**Finding the isotropic strain that gives SnO2 (rutile) a chosen band gap**

At which isotropic strain does the band gap of SnO2 (rutile) reach 1.28 eV, within 0.08 eV? Calculations with PBE in the unnamed plane-wave code answer this. Calculations are available only at the following settings: -2.4, -1.2, -0.6 and 0 %.

The first run, at 0 %, gives 0.68 eV. Since the first run already sat at one end of the range of settings and its value was too low, the remaining candidates all lie on one side of it. Of these, -1.2 % comes next, and it gives 1.06 eV. A straight line through the last two runs reaches the target at about -1.89 %. The nearest available setting is -2.4 %, which gives 1.47 eV. The results for -2.4 % and -1.2 % enclose the target of 1.28 eV. These two settings are neighbours, so there is nothing in between to try, and neither result lies within the tolerance. The closest result is the one for -2.4 %, namely 1.47 eV. On a straight line between the two, the target corresponds to roughly -1.84 %.